# Finding the biaxial strain in the (0001) plane that gives SiC (P3m1) a desired strain normal to the plane

Calculations with PBEsol in Quantum ESPRESSO are used to determine the biaxial strain in the (0001) plane at which SiC (P3m1) reaches a strain normal to the plane of 0.346 %, allowing a deviation of 0.030 %. Calculations are available only at -1.5, -0.75, +0.75 and +1.5 %, so the answer can be given only in terms of these settings.

Starting at +1.5 %, the first run returns -0.319 %. The present value is too low. Given that a crystal that is stretched in a plane usually gets thinner across it, the appropriate step is towards +0.75 %, and the run at that setting returned -0.163 %.

A linear estimate from the two latest runs gives about -1.70 % for the target, and the nearest available setting, -1.5 %, produces 0.341 %. This falls within the tolerance around the target of 0.346 %, so the search closes after three runs.